The question addressed here is what biaxial strain in the (0001) plane gives PbSbAsO6 (P312) a density of 6.704 g/cm³, to within 0.020 g/cm³. Each step is a calculation with PET-OMAD-S, carried out in UPET 0.3.1. The available settings are limited to -2.4, -1.2, 0, +1.2 and +2.4 %.

The search begins at 0 %, which yields 6.658 g/cm³. The value so far is too low. Since stretching a crystal usually lowers its density, the next run used -1.2 %, which gave 6.737 g/cm³. The search ends without a match. The target of 6.704 g/cm³ lies between the results for -1.2 % and 0 %, which are neighbours among the available settings, yet both are outside the tolerance. -1.2 % comes closest with 6.737 g/cm³. Interpolating linearly gives roughly -0.7 %.